To identify which of 12 crystals that contain molybdenum had a formation energy of -0.41 eV/atom within 0.03 eV/atom, the candidates were calculated individually with rev-vdW-DF2 in VASP 6.6.1.

The following table gives the mean atomic mass of each candidate, which was known before the search began.

| candidate | structure | mean atomic mass (u) |
|---|---|---|
| Mo2TeSe3 | P3m1 | 93 |
| NbMo3Te6Se2 | Cm | 109 |
| WMoO6 | P2_1/m | 47 |
| TaMo3Se8 | Imm2 | 92 |
| TiMoSeS3 | P3m1 | 53 |
| TiMo3Se8 | Imm2 | 81 |
| NbReWMoS8 | Pmm2 | 68 |
| Mo2TeS3 | Pmn2_1 | 69 |
| Ti2TaMoSe8 | Pmm2 | 84 |
| MoSn2S6 | R-3 | 58 |
| Mo3SnSe8 | P-6m2 | 87 |
| TaMoTe4 | P-6m2 | 131 |

In earlier results for crystals that contain molybdenum, crystals whose mean atomic mass was higher mostly also had a higher formation energy. Candidates were chosen with this in mind.

The first calculation, for TiMo3Se8, yielded -0.74 eV/atom.

As the value fell short of the target, the next candidate was Mo2TeSe3, whose mean atomic mass was higher at 93 u. The result was -0.56 eV/atom.

By a linear estimate from the two latest results, the target corresponds to a mean atomic mass of about 103 u. The closest remaining candidate, NbMo3Te6Se2 at 109 u, yielded -0.39 eV/atom.

This result identified the crystal that had been sought, after three runs.